# Search over pressure for a set lattice parameter a of AlCu2Ag (R-3m)

Question: at which pressure does the lattice parameter a of AlCu2Ag (R-3m) reach 4.2115 Å, within 0.0200 Å? Calculations with EAM in LAMMPS are used to find out. Calculations are limited to 0, 4, 8 and 16 GPa.

Starting at 0 GPa, the calculation gives 4.3435 Å. Pressure usually shortens the lattice parameters. With the value too high, that points to 8 GPa as the next setting. Result: 4.2451 Å. Moving further in the same direction, to 16 GPa, gives 4.1610 Å. Result: no setting found. The target, 4.2115 Å, lies between what 8 GPa and 16 GPa give. These two are neighbours and both fall outside the tolerance. Of the two, 8 GPa is closer, at 4.2451 Å. A linear estimate places the target near 11.2 GPa.

All runs described above are listed below in the order they were made.

```json
[
  {"pressure (GPa)": 0, "a (Å)": 4.3435},
  {"pressure (GPa)": 8, "a (Å)": 4.2451},
  {"pressure (GPa)": 16, "a (Å)": 4.1610}
]
```